Goal: among 13 films that contain zinc, one with an electron affinity of 3.195 eV, within 0.070 eV. Candidates run one by one with HSE06 in VASP. Geometries come from an earlier relaxation with r2SCAN. The table gives the band gap of each candidate, taken from earlier calculations.

| candidate | crystal structure | film | band gap (eV) |
|---|---|---|---|
| MgZnCd3Te5(11-20) | R3m | 4.5 Å | 2.955 |
| ZnSnAs2(110) | I-42d | 6.2 Å | 0.602 |
| MgZn2Se3(11-20) | P3m1 | 6.1 Å | 3.203 |
| ZnHgSeS(11-20) | R3m | 6.0 Å | 2.302 |
| V2Zn2O7(110) | C2/m | 10.1 Å | 3.837 |
| ZnHgSe2(11-20) | R3m | 6.2 Å | 2.038 |
| ZnO(110) | rock salt | 12.1 Å | 1.629 |
| Mg5ZnO6(010) | Cmmm | 19.0 Å | 3.963 |
| ZnHg2Te3(010) | Imm2 | 13.8 Å | 1.283 |
| Zn5Te4Se(010) | Cm | 8.5 Å | 2.755 |
| ZnCd4Te4Se(11-20) | R3m | 4.5 Å | 2.779 |
| ZnGeN2(11-20) | R3m | 4.8 Å | 1.604 |
| Zn2AgBO4(100) | I-42m | 7.1 Å | 2.125 |

Among films that contain zinc, a larger band gap has mostly gone with a smaller electron affinity in earlier results. The choice follows this.

Start with ZnHgSeS(11-20). Its electron affinity is 3.959 eV.

To bring the result down, MgZnCd3Te5(11-20) was tried, having a larger band gap of 2.955 eV. It gives 3.057 eV.

By a straight line through the last two points, the target lies near 2.855 eV in band gap. ZnCd4Te4Se(11-20) (2.779 eV) is nearest and gives 3.190 eV.

This crystal lies within tolerance of the target, and the search is complete.